We seek the share of Fe replaced by Rh for which the calculated maximum lasting d-shell moment of MnFe2Si (Heusler) equals 3.8 μB within 0.1 μB. All runs use PBEsol+DMFT in w2dynamics. The structures used here come from an earlier relaxation with PBEsol. DMFT describes the paramagnet at 600 K. Runs can be carried out at 0, 12.5, 50 and 100 %, and at no other setting.

Starting at 50 %, the calculation gives 3.4 μB. This is too low. One run does not show which direction to take, so a second run is made at 0 %, giving 2.7 μB. A straight line through the last two runs reaches the target at about 79 %. The nearest available setting is 100 %, which gives 3.8 μB. The target is reached within the tolerance after three runs, and the search ends here.